Number of layers required for a target electron affinity in MoSe2 (P6_3/mmc)

Calculations with LDA in GPAW are used to find the number of layers at which MoSe2 (P6_3/mmc) has an electron affinity of 3.9 eV, within 0.1 eV. Only the settings 1, 2, 3 and 5 layers are available for runs.

At 2 layers, a value of 4.2 eV is obtained in the first run. A second run at 3 layers is needed, because the first value is too high and one run gives no direction. It yields 4.3 eV.

The last step went the wrong way, so 1 layer, on the other side, is run next. It gives 3.9 eV. The result is close enough to 3.9 eV, so the search is ended. In total, three runs were made.